The aim is to find the biaxial strain in the plane normal to [001] at which SiC (zinc blende) has a band gap of 1.41 eV, to within 0.02 eV. Runs are made with r2SCAN in the unnamed plane-wave code. The available settings are -3, -2.5, -1.5 and 0 %. Runs at other values are not possible.

Run 1 is at 0 %. It gives 1.71 eV.

First run: extreme setting, value too high. Only the settings on one side remain, so -2.5 % comes next. Result: 1.46 eV.

A straight line through the last two runs reaches the target at about -3.00 %. The nearest available setting is -3 %, which gives 1.41 eV.

Since this lies within the tolerance, the setting is accepted and the search ends.